Finding a target density of states near the Fermi level among crystals that contain sulfur

Among 10 crystals that contain sulfur, which one comes to a density of states near the Fermi level of 0.83 states/eV per atom, within 0.02 states/eV per atom? To find out, AM05 calculations are run in VASP 6.6.1, one crystal at a time. The crystal structures were relaxed beforehand with PBEsol, a different method from the one used for these values.

The mean atomic mass of each candidate is already known and is listed below.

```
candidate   structure  mean atomic mass (u)
Cu4TeSeS2        P3m1                  65.6
Ba2NbSiS6       P-3m1                  58.8
Al3GaS4         I-42m                  34.9
Au8S             Immm                 178.6
Fe2Cu2Te3S         C2                  81.7
VCuSeS           Pmm2                  56.4
Mn2S3            R-3c                  41.2
Ba2NiMoS6       Fm-3m                  62.2
Fe4TeSeS2       P-6m2                  61.8
RbLaTi2S6      P4/mmm                  51.2
```

Among crystals that contain sulfur, a higher mean atomic mass has mostly gone with a higher density of states near the Fermi level in earlier results. The search uses this to pick candidates. First calculated: VCuSeS, giving 0.44 states/eV per atom. Since the value lies below the target, we take Cu4TeSeS2, whose mean atomic mass is higher at 65.6 u. Its result is 0.70 states/eV per atom. Below the target. Next is Fe2Cu2Te3S, with a mean atomic mass of 81.7 u, which is higher. The calculation gives 0.82 states/eV per atom. This crystal is the one that was looked for, so the search stops here.